Candidates: 10 crystals of space group R3m. Target minimum direct gap 2.85 eV ± 0.09 eV. One calculation per candidate, HSE06@PBE, GPAW. Relaxation was done separately, with PBE+D3(BJ). Listed below: candidates and mean atomic mass (known beforehand).

```
candidate  mean atomic mass (u)
LiAlNCl                   20.84
Sb2Te2S                  106.16
CdSnS2                    73.81
In8TeSe6S                 97.00
ZnPbTeSe                 119.79
SbAsTe2S                  96.79
NaAsNF                    32.73
Mg2AsI                    62.61
Mg2SbI                    74.32
Mg2PI                     51.62
```

Guide for the search: in earlier results for crystals of space group R3m, minimum direct gap mostly falls as mean atomic mass rises, a higher mean atomic mass going with a smaller minimum direct gap.

1. Began with In8TeSe6S, which gives 0.90 eV.
2. Below target, so lower mean atomic mass next: Mg2AsI, mean atomic mass 62.61 u, gives 1.57 eV.
3. To bring the result up, Mg2PI is calculated next, with a lower mean atomic mass of 51.62 u. It gives 1.97 eV.
4. A line through the last two points gives mean atomic mass near 27.44 u. NaAsNF, at 32.73 u, is nearest. Result 2.89 eV.

That meets the target of 2.85 eV, so this crystal is the one looked for. Stopped after four runs.